**Target formation energy within a set of crystals of space group R3m**

The task is to find, among 9 crystals of space group R3m, one with a formation energy of -0.43 eV/atom within 0.03 eV/atom. The formation energy is calculated with HSE06 in VASP, candidate by candidate.

The volume per atom of each candidate is known from earlier calculations:

\begin{tabular}{lr}
\hline
candidate & volume per atom (Å³) \\
\hline
InCdPS & 25.621 \\
Li3NbTe3Se & 34.989 \\
ZnAl4As4S & 22.336 \\
ZnHg2PbSe4 & 30.030 \\
Zn4CdSe3S2 & 22.922 \\
Sn4TeSeS6 & 25.260 \\
Ga4CdSb4Se & 28.913 \\
AlBN2 & 8.127 \\
BaScNbSnO6 & 13.865 \\
\hline
\end{tabular}

Earlier results for crystals of space group R3m show that those with a larger volume per atom mostly have a higher formation energy. This guides the choice.

Starting with InCdPS, we obtain a formation energy of -0.53 eV/atom. The result is below the target, so the next candidate has a larger volume per atom. ZnHg2PbSe4, at 30.030 Å³, gives -0.43 eV/atom. This crystal fits the target within tolerance, so the search stops here.